Finding a target minimum direct gap among crystals that contain tin

We search 14 crystals that contain tin for a minimum direct gap of 2.769 eV, within 0.100 eV, running r2SCAN in GPAW on a single candidate at each step. From earlier calculations, the volume per atom of every candidate is already known:

| candidate | volume per atom (Å³) |
|---|---|
| Si5GeSn2 (Pm) | 23.821 |
| SnO2 (Cc) | 22.165 |
| NaSnSb (P6_3mc) | 31.758 |
| SnO2 (rutile) | 12.006 |
| KSnF3 (cubic perovskite) | 20.247 |
| Si2GeSnO8 (Imm2) | 9.275 |
| CsSnI2Br (Pmmm) | 44.267 |
| ZrTiSn2S8 (C2/m) | 22.881 |
| Ge2SnS3 (Cm) | 22.693 |
| TiSnPb2O6 (P4mm) | 13.236 |
| Hf2GeSnO8 (P2) | 11.290 |
| Si4SnC5 (P3m1) | 11.449 |
| Hf2Sn2TeS7 (Cm) | 24.753 |
| YTaNi2Sn2 (R3m) | 19.401 |

The search draws on earlier results for crystals that contain tin, which show that a larger volume per atom mostly comes with a smaller minimum direct gap.

1. The first candidate is Hf2Sn2TeS7, with a minimum direct gap of 0.236 eV.
2. To bring the result up toward the target, we choose a smaller volume per atom: Si2GeSnO8 with 9.275 Å³, giving 3.513 eV.
3. We next calculate TiSnPb2O6, whose volume per atom of 13.236 Å³ lies nearest to the estimate of about 12.789 Å³ from a straight line through the last two results. It gives 2.756 eV.

The search therefore ends with this crystal as the one sought.